We search 8 crystals of space group F-43m that contain chlorine for a band gap of 2.67 eV, within 0.10 eV, calculating one candidate after another with PBE as implemented in GPAW 26.7.0. Below we list the mean atomic mass, which is already available for all candidates.

| candidate | mean atomic mass (u) |
|---|---|
| KClO4 | 23 |
| CsKLiLaCl6 | 53 |
| CsClO4 | 39 |
| RbClO4 | 31 |
| CsKTaCl6 | 63 |
| CsKSnCl6 | 56 |
| CsRbZrCl6 | 58 |
| CsRbSnCl6 | 61 |

Among crystals of space group F-43m that contain chlorine, earlier results indicate that the mean atomic mass and the band gap tend to move in opposite directions. This is used to guide the choice.

The first candidate is CsKTaCl6, with a band gap of 0.00 eV. Too low, so a lower mean atomic mass is called for. The next choice is CsClO4, at 39 u, and it yields 5.32 eV. A linear estimate through the two most recent results gives a mean atomic mass of about 51 u. Of the candidates still available, CsKLiLaCl6 lies nearest at 53 u, and its result is 4.60 eV. With the result above the target, we try CsRbSnCl6, whose mean atomic mass of 61 u is higher. Its result is 2.61 eV. It therefore matches the target of 2.67 eV, and the search is complete.